We seek, among 11 films with (11-20) faces that contain oxygen, a crystal whose electron affinity is 6.2 eV, to within 0.2 eV. Candidates are calculated one after another with PBE in the unnamed code. Previous calculations supply the band gap for all candidates. They are listed below.

| candidate | crystal structure | film | band gap (eV) |
|---|---|---|---|
| WO3(11-20) | P6/mmm | 8.7 Å | 0.7 |
| MgSnO3(11-20) | R-3 | 10.7 Å | 1.3 |
| ScAlO3(11-20) | R3c | 5.1 Å | 3.8 |
| LiTaO3(11-20) | R3c | 5.2 Å | 3.9 |
| NaLaSeO(11-20) | R3m | 10.0 Å | 1.8 |
| CaSb2O6(11-20) | P-31m | 10.6 Å | 1.8 |
| MgO(11-20) | wurtzite | 8.3 Å | 3.0 |
| ScInO3(11-20) | R3c | 10.9 Å | 2.0 |
| AlInCu2O4(11-20) | P-3m1 | 7.8 Å | 0.3 |
| AlGaO3(11-20) | R-3 | 4.9 Å | 2.0 |
| Li2NbBiO6(11-20) | R-3 | 10.5 Å | 0.9 |

Among films with (11-20) faces that contain oxygen, a larger band gap has in earlier results mostly gone together with a smaller electron affinity. The search draws on this tendency.

1. A first calculation for AlGaO3(11-20) gives an electron affinity of 4.7 eV.
2. Too low a result points to a crystal with a smaller band gap. The choice is Li2NbBiO6(11-20), with 0.9 eV. It yields 6.2 eV.

With this result the target is met within the tolerance. This crystal is the answer, and the search took two runs.